Suppose we want a crystal with a density of 7.59 g/cm³, give or take 0.40 g/cm³, among 14 crystals that contain gold. We calculate the density of the candidates one by one with r2SCAN, using the unnamed plane-wave code. To guide the search, we can use the mean atomic mass of each candidate, which is already known and given in the table.

```
candidate    structure  mean atomic mass (u)
AuPb         NiAs type                 202.1
Sr2Au2AsP        P-6m2                 112.5
CaCuAuSn2         P2/c                 107.6
CuAg3Au2Sn6        R-3                 124.4
AuSbTe            C2/c                 148.8
CuAu            P4/mmm                 130.3
Cs2AuPCl6       P4/mmm                  70.6
CsAuI3          I4/mmm                 142.1
AgAuPdBi          R-3m                 155.1
InNiAu2Sn2        Immm                 134.1
AlInAuAs3           Cm                  93.9
Na6CuAuO4         Cmmm                  38.5
MgAu            P4/nmm                 110.6
Na2AgAuTeSe       Pmm2                  92.9
```

Earlier results for crystals that contain gold show that those with a higher mean atomic mass mostly have a higher density. We used this to guide our choice of candidates. The first candidate is Cs2AuPCl6, and its density comes out as 4.24 g/cm³. That is too low. The next candidate should have a higher mean atomic mass, so we choose CaCuAuSn2, with 107.6 u, and obtain 7.82 g/cm³. So this is the crystal that was sought, and the search ends at this point.